Calculations with LDA in FLEUR MaX-R8.1, one candidate at a time, are used to find which of 10 crystals with the cubic perovskite structure has a minimum direct gap of 1.8 eV, within 0.2 eV. Before these calculations, the structures were relaxed with a different method, PBEsol. The following table gives the known mean atomic mass of each candidate.

```
candidate  mean atomic mass (u)
KZnF3                        32
BaSnO3                       61
CsPbBr3                     116
LaGaO3                       51
LaScO3                       46
TlPbBr3                     130
LaAlO3                       43
TaAgO3                       67
KMgF3                        24
LiPbBr3                      91
```

Earlier calculations on crystals with the cubic perovskite structure show that the minimum direct gap mostly decreases as the mean atomic mass increases. This rule, which we apply only to crystals with the cubic perovskite structure, guides the choice.

1. A calculation for LaGaO3 comes first and yields 3.6 eV.
2. This is too high, so we turn to a crystal with a higher mean atomic mass: TaAgO3, with 67 u. It gives 2.1 eV.
3. Too high. We therefore choose LiPbBr3, whose mean atomic mass is higher (91 u), and find 1.4 eV.

At this point the search stops without a match. From the results so far and the rule that guided the search, the crystal we want should have a mean atomic mass between 67 u and 91 u, yet none of the untried candidates falls in that range. The closest result came from TaAgO3, with 2.1 eV.